**Finding one of the crystals of space group R-3m that contain oxygen with the wanted minimum direct gap**

We have been working through 10 crystals of space group R-3m that contain oxygen to find one with a minimum direct gap of 0.95 eV, within 0.09 eV, by calculating the minimum direct gap of each candidate in turn with vdW-DF-cx in SIESTA.

Previous calculations provide the mean nearest-neighbour distance for all candidates, which are summarised in the table that follows.

```
candidate   mean nearest-neighbour distance (Å)
HfSnO4                                   2.1934
Cu3AgO2                                  1.8924
CuScO2                                   1.9084
ZrHfO4                                   2.1900
Li2TaCo3O8                               1.9202
Li2VCo3O8                                1.9023
Li2Co3SbO8                               1.9386
MgZnO2                                   2.1269
LiCoO2                                   1.9652
GaAgO2                                   2.0363
```

The selection was guided by the trend seen earlier for crystals of space group R-3m that contain oxygen, in which a larger mean nearest-neighbour distance mostly comes with a larger minimum direct gap.

Our starting point was Li2Co3SbO8, for which the calculation gave 0.69 eV.

As that fell short of the target, LiCoO2 followed, a crystal with a larger mean nearest-neighbour distance (1.9652 Å), and it gave 0.93 eV.

That matches the target of 0.95 eV, and the search was complete.